# Matching a wanted volume per atom within crystals that contain aluminium

This search looks for a crystal with a volume per atom of 22.97 Å³, within 0.50 Å³, among 12 crystals that contain aluminium. Each candidate in turn gets a PBE calculation in VASP.

Below, each candidate appears with its known mean atomic mass.

| candidate | mean atomic mass (u) |
|---|---|
| Al2C3 (P-3m1) | 18.00 |
| AlOsF4 (P4/mmm) | 48.87 |
| AlO2 (Pnma) | 19.66 |
| ScAl4 (P6/mmm) | 30.58 |
| AlGa2N3 (P-3m1) | 34.74 |
| AlAs4 (P-43m) | 65.33 |
| Al3Pd (P6/mmm) | 46.84 |
| Al3Ni2Pd (P-3m1) | 50.79 |
| Al3N (P3m1) | 23.74 |
| Al4GaRu2 (C2/m) | 54.26 |
| ScAlN2 (I4_1/amd) | 24.99 |
| Zr2AlN3 (P3m1) | 41.91 |

The choice follows a trend in earlier results for crystals that contain aluminium: where the mean atomic mass is higher, the volume per atom is mostly larger as well.

First, we calculate AlOsF4 and obtain 12.98 Å³.

The result lies below the target. We move to a higher mean atomic mass and take AlAs4 (65.33 u), which yields 22.66 Å³.

With this result, the crystal matches the target, and the search finishes.